# The pressure required for a target band gap of H4CN2O (Pnma)

The task is to find the pressure at which H4CN2O (Pnma) has a band gap of 5.54 eV, within 0.02 eV, using r2SCAN+rVV10 in VASP 6.6.1. All structures come from an earlier relaxation with HSE06+D3. Calculations are available only at the following settings: 0, 2, 4 and 6 GPa.

A first run is made at 0 GPa. It gives 5.73 eV. A value that is too high at an extreme setting leaves one direction open. The search moves to 2 GPa, which gives 5.69 eV. The direction was right and the distance too short. At 6 GPa, the value is 5.38 eV. A straight line through the two latest runs gives about 3.9 GPa. Rounded to the nearest setting, 4 GPa, the run yields 5.54 eV. The result meets the target of 5.54 eV within the tolerance, so no further run is needed. The search took four runs.